Finding the strain along [0001] under uniaxial stress at which AlAsO4 (P3_121) attains a chosen uniaxial stress

This section concerns the strain along [0001] under uniaxial stress needed for the uniaxial stress of AlAsO4 (P3_121) to reach -1.2 GPa, within a tolerance of 0.1 GPa. I ran PBE calculations in Quantum ESPRESSO at successive settings. Calculations can be carried out only at the following settings: -1.6, -0.8, +0.8 and +1.6 %.

I began at +0.8 % and obtained 0.6 GPa.
The value obtained so far was too high. Since more stretching needs more tensile stress, I chose -0.8 % as the next setting, which gave -0.6 GPa.
The last two runs, joined by a straight line, point to about -1.60 %. At -1.6 %, the closest available setting, I obtained -1.2 GPa.
This is close enough to -1.2 GPa to fall within the tolerance, so no further runs were needed.